Task: among 9 crystals of space group P-3m1 that contain arsenic, find one with an elastic constant C44 of 28 GPa, within 1 GPa. The elastic constant C44 is calculated one candidate at a time with PBEsol in VASP. Below, the formation energy of each candidate, taken from earlier calculations.

```
candidate  formation energy (eV/atom)
SrCa2As2                      -1.1687
CaMg2As2                      -0.9426
CaCd2As2                      -0.5831
CaBe2As2                      -0.6305
SrMg2As2                      -0.9601
BaPb2As2                      -0.4248
BaMg2As2                      -0.9564
Mg3As2                        -0.6063
Mg3AsP                        -0.6241
```

Earlier results for crystals of space group P-3m1 that contain arsenic show that a higher formation energy mostly goes with a lower elastic constant C44. This guides the choice. First up: SrCa2As2. Result: 32 GPa. The last result is above the target, so the search moves to a higher formation energy. BaMg2As2, with -0.9564 eV/atom, gives 41 GPa. Against the tendency, BaMg2As2 landed further from the target. Clearly formation energy alone does not decide. To bring the value down, the next candidate has a higher formation energy: Mg3As2 (-0.6063 eV/atom). It returns 27 GPa. At 27 GPa, Mg3As2 is close enough to 28 GPa. This took three runs in all.